Which biaxial strain in the (001) plane gives AlGa3In4N8 (P-4) a density of 6.15 g/cm³, to within 0.01 g/cm³? We find out by calculating with MACE-MPA-0 in MACE. The settings we can actually compute are 0, +1, +2 and +3 %, and that is the full list.

Running first at 0 %, we get 6.19 g/cm³. Right now we are too high. Here the physics helps: stretching a crystal usually lowers its density. That points us to +1 %, which gives 6.15 g/cm³. Close enough: the result sits within the tolerance, so the search ends here.